## Finding the pressure that gives Ti2SnPb3O9 (Cmmm) its target lattice parameter b

The question for Ti2SnPb3O9 (Cmmm) is at which pressure its lattice parameter b reaches 16.82 Å, within 0.01 Å. We answer it with r2SCAN calculations in VASP. We can run the calculations at 0, 1.5, 3 and 4.5 GPa and at no other settings.

First up is 0 GPa, giving 16.91 Å. So far the result is too high. We know that pressure usually shortens the lattice parameters, so that points to 3 GPa as the next setting. It gives 16.82 Å. The search ends here, since this is within the tolerance. Total: two runs.